Finding the biaxial strain in the (001) plane at which SnSiO4 (Pmn2_1) reaches a given band gap

In this exercise we look for the biaxial strain in the (001) plane at which SnSiO4 (Pmn2_1) has a band gap of 1.807 eV, within 0.010 eV. The calculations are done with PBE in Quantum ESPRESSO. The setting cannot be varied freely here, because results can be obtained at -1, -0.5, 0, +0.5 and +1 % and at no other values.

The first run, at 0 %, gives 1.754 eV. We are below the target and do not yet know the direction to move in, so we calculate at +0.5 % as well and get 1.696 eV. The straight line through the two latest runs meets the target at about −0.46 %. Taking the nearest available setting, −0.5 %, we find 1.812 eV. Since this is close enough to the target of 1.807 eV, no further runs are needed.